A volume per atom of 12.771 Å³, within 0.500 Å³, is the target for a search among 15 crystals of space group C2/m. The calculations use PBE in Quantum ESPRESSO 7.5, one candidate after another. The mean atomic mass of each candidate is already known:

| candidate | mean atomic mass (u) |
|---|---|
| WAs2 | 111.2 |
| Li3Ti2SbO6 | 27.9 |
| BaAu2PbO4 | 100.3 |
| In2Ag3BiO6 | 71.5 |
| AlGa3In2N6 | 45.8 |
| Y2AlGe2Sn | 78.1 |
| TiV2CrO8 | 27.5 |
| Ge3SnO8 | 38.7 |
| ZrTiH4 | 23.9 |
| Si4Ge3 | 47.2 |
| WMoSi4 | 65.4 |
| Ga2Pt3Sb2 | 138.3 |
| MgPb | 115.8 |
| Ga2O3 | 37.5 |
| Zr2Hf3N5 | 78.8 |

The search is guided by a trend seen in earlier results for crystals of space group C2/m: where the mean atomic mass is higher, the volume per atom is mostly larger as well.

1. The first candidate is Ga2Pt3Sb2, with a volume per atom of 20.470 Å³.
2. This is too high, so the next candidate has a lower mean atomic mass: Zr2Hf3N5, at 78.8 u. It gives 11.882 Å³.
3. Too low, so the search moves to a higher mean atomic mass. The choice is BaAu2PbO4, with 100.3 u, which gives 20.258 Å³.

No untried candidate has a mean atomic mass between 78.8 u and 100.3 u, the range in which the results and the search rule place the wanted crystal. The search therefore stops without a find. Of the crystals computed, Zr2Hf3N5 came closest, at 11.882 Å³.